Calculations with r2SCAN in the unnamed code are used to locate the share of Ru replaced by Ir at which the lattice parameter a of Al6NiRh3Ru2 (Pmmm) equals 3.0078 Å to within 0.0002 Å. Runs are available only at 0, 25, 50, 75 and 100 %.

The first run, at 75 %, gives 2.9885 Å. Below target. A second point at 50 % is needed to see the direction and gives 2.9981 Å. The last two results, joined by a straight line, point to about 25 %. We run the nearest available setting, 25 %, and obtain 3.0073 Å. The change was in the right direction but too small. Going further, to 0 %, gives 3.0078 Å. The value falls inside the tolerance, and the search ends here.